For 15 crystals that contain molybdenum, the question is which one reaches a density of 8.555 g/cm³ within 0.200 g/cm³. One candidate after another is calculated with PBE, using VASP.

The table below gives the mean atomic mass of each candidate, which is available in advance.

```
candidate     structure  mean atomic mass (u)
Ta2Mo      antifluorite                 152.6
NaMo6             Pm-3m                  85.5
CdMo             P4/mmm                 104.2
MoH4             P6/mmm                  20.0
Be4Mo              P6mm                  26.4
NiMoSi3          P6/mmm                  47.8
ZrMoGe4           P-3m1                  79.6
Mo2Sn3            Pm-3m                 109.6
MoSi4              Amm2                  41.7
Mo2Ge            P6/mmm                  88.2
CdMo2              R-3m                 101.4
HoMoN2             P3m1                  72.2
PtMo2Te2          P-3m1                 128.4
RuMo3             Fm-3m                  97.2
Mo2Te      antifluorite                 106.5
```

Guided by earlier results for crystals that contain molybdenum, in which a higher mean atomic mass mostly came with a higher density, the search picks its candidates accordingly. As a starting point, CdMo is calculated, giving a density of 9.724 g/cm³. This is too high, so a crystal with a lower mean atomic mass comes next: Mo2Ge, whose mean atomic mass is 88.2 u. It gives 9.151 g/cm³. According to a linear estimate from the last two results, the target corresponds to a mean atomic mass of about 71.6 u. The nearest remaining candidate is HoMoN2, at 72.2 u, which yields 8.566 g/cm³. The result matches the target of 8.555 g/cm³ within the tolerance, so this is the crystal that was looked for.